Among 12 crystals of three elements, a crystal with a minimum direct gap within 0.10 eV of 2.06 eV is sought. Each candidate is calculated in turn with HSE06, using PySCF. The geometries were taken from an earlier relaxation with r2SCAN.

For all candidates, the mean atomic mass is known in advance:

| candidate | structure | mean atomic mass (u) |
|---|---|---|
| Pb4SeS3 | Pmmm | 125 |
| SnPb2Se3 | P-3m1 | 128 |
| Ga2SbAs | P-4m2 | 84 |
| TiSnO3 | cubic perovskite | 43 |
| TiPN3 | Amm2 | 24 |
| Al3InAs4 | P-43m | 62 |
| Al2SbAs | P-4m2 | 63 |
| SrZrO3 | cubic perovskite | 45 |
| ScGaN2 | P3m1 | 36 |
| Cd2HgS3 | P3m1 | 87 |
| ZnHg2Te3 | P3m1 | 142 |
| CsGeBr3 | cubic perovskite | 89 |

For crystals of three elements, earlier results indicate that the minimum direct gap is mostly smaller where the mean atomic mass is higher. The choice of candidates follows this.

A first calculation for ScGaN2 gives 3.25 eV.

The value is too high, so we turn to Al2SbAs, whose mean atomic mass is higher at 63 u. Its result is 1.43 eV.

A straight line through the last two results puts the target at a mean atomic mass of about 54 u. Of the remaining candidates, Al3InAs4 comes nearest (62 u) and gives 2.11 eV.

This crystal satisfies the tolerance and is the one looked for, and the search concludes after three runs.